Goal: an effective electron mass of 0.699 mₑ, within 0.020 mₑ, among 11 crystals of space group R3m. The effective electron mass comes from GLLB-SC calculations in GPAW, one candidate at a time. These calculations start from structures relaxed earlier with r2SCAN.

The following table shows the minimum direct gap of the candidates, as obtained in earlier calculations.

```
candidate  minimum direct gap (eV)
ZrSiC2                        2.08
Tl3BiSe3                      1.98
B2SbAs                        1.62
Ba3AsPO8                      7.84
MgHgS2                        1.83
Tl3AsSe3                      1.70
GaAlP2                        3.00
LiCNO                         8.24
KBrO3                         5.77
BaPH                          2.46
SrAsH                         2.77
```

For crystals of space group R3m, those whose minimum direct gap is larger have mostly had an effective electron mass that is larger as well, according to earlier results. That guides which candidate comes next. B2SbAs is calculated first and gives 0.305 mₑ. The value falls short, so I move to Ba3AsPO8, where the minimum direct gap is larger (7.84 eV). It gives 0.586 mₑ. Below target. The next choice is LiCNO, with a larger minimum direct gap of 8.24 eV, giving 0.696 mₑ. With this, the crystal that meets the target of 0.699 mₑ is found, and the search ends.